The search concerned 10 crystals of two elements. A band gap of 1.540 eV, with a tolerance of 0.090 eV, was to be found, and the candidates were calculated one at a time at the revPBE+D3(BJ) level with GPAW 26.7.0. Prior to these calculations, the structures were relaxed with PBE.

For all candidates, the mean atomic mass was known beforehand. The values are given below.

```
candidate           mean atomic mass (u)
Na2O (Pn-3m)                          21
ZnS (P6_3mc)                          49
Cu2O (Pn-3m)                          48
Ag2O (Pn-3m)                          77
In2O (Pn-3m)                          82
InP (wurtzite)                        73
BeS (wurtzite)                        21
InSb (zinc blende)                   118
GaSb (zinc blende)                    96
GaP (zinc blende)                     50
```

Earlier results for crystals of two elements show that those with a higher mean atomic mass mostly have a smaller band gap. This is used to guide the choice of candidates.

The first candidate was InSb, for which a band gap of 0.000 eV was obtained. The value falls short of the target. Accordingly, In2O, whose mean atomic mass is lower at 82 u, was calculated next and yielded 0.000 eV. Since the last result was too low, a candidate with a lower mean atomic mass was taken. For GaP (50 u), 1.702 eV was obtained. A result above the target was obtained, so InP was selected, having a higher mean atomic mass of 73 u. The calculation gave 0.601 eV. The search was ended without a match. From the results obtained so far and the rule by which the search was guided, the mean atomic mass of the wanted crystal is expected to lie between 50 u and 73 u, but none of the untried candidates falls in that interval. The closest result was obtained for GaP, with 1.702 eV.